Target for TiCoNiSi6 (I4mm): a density of 4.32 g/cm³, within 0.01 g/cm³. I vary the strain along [100] under uniaxial stress and calculate each setting with PBE in CP2K. I can only run the calculations at 0, +1.5, +3 and +4.5 %.

I start at +4.5 %, which gives 4.24 g/cm³. The value so far is too low. Since stretching a crystal usually lowers its density, I moved to +1.5 %, which gives 4.30 g/cm³.

Drawing a straight line through the last two results, I expect the target near +0.5 %. I run the closest setting, 0 %, and get 4.33 g/cm³. The result matches the target of 4.32 g/cm³ closely enough, so I end the search.

I list the runs above again in the table, in the order in which they were made.

\begin{tabular}{lr}
\hline
strain (\%) & density (g/cm³) \\
\hline
4.5 & 4.24 \\
1.5 & 4.30 \\
0 & 4.33 \\
\hline
\end{tabular}